Finding the strain along [010] under uniaxial stress that gives Na4AuBiS4 (C2/m) a target density

The aim is to find the strain along [010] under uniaxial stress at which Na4AuBiS4 (C2/m) has a density of 4.278 g/cm³ (tolerance 0.004 g/cm³). Calculations were run with PET-MAD-S 1.6 in UPET. The available settings are limited to -3.6, -2.4, -1.2 and 0 %.

Starting at 0 %, the value obtained is 4.250 g/cm³.

The value so far is too low. Since stretching a crystal usually lowers its density, the next run used −1.2 %, which gave 4.277 g/cm³.

This is within the tolerance of the target, so the search ends here.